Among 11 crystals that contain fluorine, one with a minimum direct gap of 6.93 eV within 0.30 eV is searched for. Each candidate is calculated in turn with HSEsol using VASP. Relaxation of the crystal structures had been carried out with r2SCAN in advance.

The mean atomic mass, already known for each candidate, is listed below.

```
candidate                  mean atomic mass (u)
Ca2OF2 (Cmmm)                             26.83
CaCdBiF (P4/nmm)                          95.12
Rb2KAlF6 (Fm-3m)                          35.10
Rb2KAsF6 (Fm-3m)                          39.89
NaF (rock salt)                           20.99
CaMgBiF (P4/nmm)                          73.09
Rb2KInF6 (Fm-3m)                          43.88
Rb2KScF6 (Fm-3m)                          36.90
Na3ScF6 (Fm-3m)                           22.79
RbCdF3 (cubic perovskite)                 50.97
BaMnSbF (P4/nmm)                          83.26
```

Earlier results for crystals that contain fluorine show that those with a higher mean atomic mass mostly have a smaller minimum direct gap. This is used to guide the choice of candidates.

The first candidate is NaF, with a minimum direct gap of 8.57 eV. Since the value is too high, Rb2KAlF6 is calculated next for its higher mean atomic mass of 35.10 u. The result is 8.80 eV. Contrary to the rule of thumb, Rb2KAlF6 lies further from the target, which shows that the mean atomic mass alone does not decide. The search goes on. Since the value is too high, RbCdF3 is calculated next for its higher mean atomic mass of 50.97 u. The result is 6.83 eV. This matches 6.93 eV within the tolerance, so the search is concluded with this crystal.